## How the density of Sr3HfTi2O9 (P4/mmm) depends on biaxial strain in the (110) plane

For Sr3HfTi2O9 (P4/mmm), I searched for the biaxial strain in the (110) plane that gives a density of 6.093 g/cm³, within 0.010 g/cm³. The runs used PBEsol in VASP. Any run would have to use one of -1.6, -0.8, 0, +0.8 and +1.6 %.

The first run, at 0 %, gives 6.026 g/cm³. The current value is too low. The relevant fact here is that stretching a crystal usually lowers its density. Following it, the next setting is -1.6 %. That run gives 6.156 g/cm³.

A linear estimate through the last two runs points to about -0.82 %. -0.8 % is the nearest setting available, and it gives 6.090 g/cm³. This one is within the tolerance. The search is finished.